Volume per atom of ZnS (zinc blende) as a function of share of Zn replaced by Be

We look for the share of Zn replaced by Be at which ZnS (zinc blende) has a volume per atom of 17.994 Å³. A deviation of up to 0.300 Å³ is accepted. Each run is a PET-OMAD-S calculation with UPET 0.3.1. Runs are only possible at 0, 25, 50, 75 and 100 %.

The first run, at 75 %, gives 15.367 Å³. We are below the target. With one point the direction is unclear, so the next run is at 50 %. It yields 16.572 Å³. Drawing a straight line through the last two results gives about 20 %. The next run is at 25 %, the nearest option. The result is 17.847 Å³. That is close enough to 17.994 Å³. We stop after three runs.